Search among films that contain rubidium for a given ionisation energy

Of 12 films that contain rubidium, the one whose ionisation energy equals 3.95 eV to within 0.20 eV is to be identified. Calculations are done singly, with PBE using VASP. The candidates and their band gap, as obtained in earlier calculations, are as follows.

```
candidate,crystal structure,film,band gap (eV)
Rb2SnF6(11-20),P-3m1,9.3 Å,4.882
RbCuTe(100),P4/nmm,9.4 Å,0.639
RbKH2(11-20),R-3m,4.1 Å,2.439
Cs3RbAg2Au6Se6(010),–,"11 Å, Ag at the surface",1.028
Cs3RbNa2Au6Se6(010),–,"11 Å, Na at the surface",1.414
RbLuSe2(11-20),R-3m,4.2 Å,2.506
CsRb2Cl3(001),–,"11 Å, Rb at the surface",4.381
CsRbGeF6(110),F-43m,9.5 Å,5.830
Rb2TiCl6(111),Fm-3m,5.9 Å,2.303
Rb2KCl3(110),–,"8 Å, Rb at the surface",4.116
CsRbAu2Se2(010),Amm2,3.6 Å,1.315
Rb4AuIrC4(11-20),P-3m1,5.5 Å,0.273
```

Earlier results for films that contain rubidium show that those with a larger band gap mostly have a higher ionisation energy. This trend guides the choice of candidates here.

1. First, Rb2TiCl6(111) was calculated, giving 6.77 eV.
2. As the value is too high, the search moved to a smaller band gap, choosing Rb4AuIrC4(11-20) (0.273 eV). The calculation gave 1.10 eV.
3. A linear estimate from the last two results placed the target at a band gap of about 1.293 eV. The nearest candidate left was CsRbAu2Se2(010) (1.315 eV), which gave 3.82 eV.

The result matches the target of 3.95 eV, so this is the crystal that was looked for. The search took three runs.